The aim is to find the pressure at which AlGaO3 (R3c) has a band gap of 5.943 eV, within 0.020 eV. The runs were made with HSE06@PBE in GPAW 26.7.0. The crystal structures had been relaxed with PBEsol before these calculations. The choice is limited to 0, 2.5, 5 and 10 GPa, since these are the only settings at which runs can be made.

A first run is made at 0 GPa. It gives 5.710 eV. The search began at the edge of the available settings, where the result came out too low. This leaves one direction open, and the run with 2.5 GPa gives 5.828 eV.

The last two results, joined by a straight line, reach the target at about 4.9 GPa. A run at 5 GPa, the nearest setting, gives 5.942 eV. This meets the target of 5.943 eV within the tolerance, and no further runs are needed.

The runs described so far are gathered below, listed in the order in which they were performed.

```
pressure (GPa)  band gap (eV)
0                       5.710
2.5                     5.828
5                       5.942
```